**Tuning the mean nearest-neighbour distance of Hf2TiS6 (single layer) by biaxial strain in its plane**

Task: find the biaxial strain in its plane at which Hf2TiS6 (single layer) has a mean nearest-neighbour distance of 2.484 Å (tolerance 0.001 Å). Calculations are run with PET-MAD-S 1.6 in UPET 0.3.1. Only the settings -0.5, 0, +0.5 and +1 % are available for calculation.

Run 1, at 0 %: 2.480 Å. Because stretching a crystal usually moves its atoms apart, and the value obtained so far is too low, the search was moved to +1 %. This run gave 2.487 Å. By a straight line through the two latest results, the target lies at about +0.57 %. The run at +0.5 %, nearest to it, gives 2.484 Å. This meets the target of 2.484 Å within the tolerance. No further runs were made.